Selecting from crystals of three elements by their Debye temperatures

The aim of this search is to find which of 16 crystals of three elements has a Debye temperature of 483.74 K, within 30.00 K. The Debye temperature is calculated with PBEsol in VASP 6.6.1 for one candidate at a time. Earlier calculations give the volume per atom for each candidate, as shown in the following table.

| candidate | structure | volume per atom (Å³) |
|---|---|---|
| TaNbSb2 | Imm2 | 20.68 |
| Al3As2P | P3m1 | 22.08 |
| LuAl3C3 | P6_3/mmc | 12.03 |
| RuWSi | half-Heusler | 16.04 |
| TiSnO3 | cubic perovskite | 11.88 |
| Y2Si2O7 | C2/m | 12.96 |
| ScPdSi | P-62m | 16.01 |
| TiCrC2 | R-3m | 8.94 |
| BaTiSe3 | P3m1 | 26.12 |
| TlBiSe2 | R-3m | 28.78 |
| Na3AsSe4 | I-43m | 24.21 |
| GaAuTe2 | I-42d | 29.49 |
| GeSnS2 | Pm | 21.23 |
| Ag2SiF6 | Fm-3m | 12.34 |
| B3P2N | Cmc2_1 | 9.44 |
| YRu2P2 | I4/mmm | 15.24 |

Earlier results for crystals of three elements indicate that a larger volume per atom mostly goes together with a lower Debye temperature. The choice of candidates was based on this.

For TiCrC2, the first candidate, the Debye temperature is 961.64 K. Since the result lies above the target, the next candidate should have a larger volume per atom. This is TaNbSb2, with 20.68 Å³, and its calculation gives 299.70 K. The last two results define a straight line that reaches the target at a volume per atom of about 17.42 Å³. Of the candidates not yet calculated, RuWSi (16.04 Å³) is closest, and its result is 373.41 K. By a linear estimate from the last two runs, the target lies at a volume per atom of about 9.09 Å³. The calculation for the nearest remaining candidate, B3P2N with 9.44 Å³, gives 1178.54 K. A linear estimate from the two most recent results places the target near a volume per atom of 15.14 Å³. Among the crystals left, YRu2P2, with 15.24 Å³, is closest and yields 501.33 K. Since this lies within the tolerance, the crystal in question is the one sought, and the search stops after five runs.